This part of the work searches over biaxial strain in the (001) plane for Al2CuRh (P4/mmm) until its volume per atom matches 13.12 Å³ to within 0.01 Å³, using PET-OMAD-S calculations in UPET 0.3.1. We can carry out the calculations at -2, -1, 0, +1 and +2 %, and at no other settings.

We started at 0 % and got 12.99 Å³. So far the result is too low. Since stretching a crystal usually gives it more volume, we moved to +1 % next, and that gave 13.06 Å³. The linear estimate from the two most recent runs is about +1.9 %, so we went to the nearest available setting, +2 %. That gives 13.12 Å³. That result falls inside the tolerance, which completes the search.